A search among crystals that contain sulfur for a wanted volume per atom

Among 10 crystals that contain sulfur, which one has a volume per atom of 20.17 Å³, within 0.30 Å³? To answer this, we calculate the volume per atom with HSE06 in the unnamed code, one candidate after another.

We already know the mean atomic mass of all candidates. It is listed below.

```json
[
  {"candidate": "La2NiS4", "structure": "I4/mmm", "mean atomic mass (u)": 66.4},
  {"candidate": "CdAu2PbTeS3", "structure": "Cm", "mean atomic mass (u)": 117.2},
  {"candidate": "CuInS2", "structure": "I-42d", "mean atomic mass (u)": 60.6},
  {"candidate": "Li2SeC2SN2", "structure": "Pm", "mean atomic mass (u)": 22.1},
  {"candidate": "ZnS", "structure": "P6_3mc", "mean atomic mass (u)": 48.7},
  {"candidate": "InCuSeS", "structure": "Pm", "mean atomic mass (u)": 72.3},
  {"candidate": "SrMnSO6", "structure": "P312", "mean atomic mass (u)": 30.1},
  {"candidate": "GaCuS2", "structure": "I-42d", "mean atomic mass (u)": 49.3},
  {"candidate": "Li2Ga2Se3S", "structure": "C2", "mean atomic mass (u)": 52.8},
  {"candidate": "InS", "structure": "Pnnm", "mean atomic mass (u)": 73.4}
]
```

We draw on earlier results for crystals that contain sulfur. In these, a higher mean atomic mass usually comes with a larger volume per atom. The search is guided accordingly. The first candidate is InS. Its volume per atom comes out as 25.41 Å³. The value is too high. A lower mean atomic mass is called for, so ZnS comes next (48.7 u). The result is 19.96 Å³. The result matches the target of 20.17 Å³. This crystal is the one sought.